The aim here is to find the biaxial strain in the (110) plane at which the minimum direct gap of Na2Se (antifluorite) reaches 1.871 eV, to within 0.008 eV. This was done with calculations using PBEsol in VASP 6.6.1. The calculations were limited to the settings -1, 0, +1 and +2 %. Any answer therefore refers to one of these values rather than to a point in between.

The search began with a run at 0 %, giving 2.007 eV.

Since this is too high and a single run gives no direction, a second run followed at +1 %, giving 1.940 eV.

A straight line through the last two runs reaches the target at about +2.0 %. The nearest available setting is +2 %, which gives 1.871 eV.

This lies close enough to the target of 1.871 eV, and the search was therefore stopped after three runs.